This search asks which pressure gives HCl (I4mm) a band gap of 4.691 eV, to within 0.060 eV. Each step is an LDA calculation in FLEUR. The structures come from an earlier relaxation with r2SCAN+D3(BJ). We can compute the crystal only at 0, 1, 2, 3 and 4 GPa.

We start at 2 GPa and obtain 4.579 eV. The value falls short, but a single point gives no direction. A second run at 1 GPa yields 4.855 eV. No setting meets the target. The neighbours 1 GPa and 2 GPa bracket 4.691 eV, but both miss it by more than the tolerance allows. Of the two, 2 GPa comes closest with 4.579 eV, and a straight line between them crosses the target near 1.6 GPa.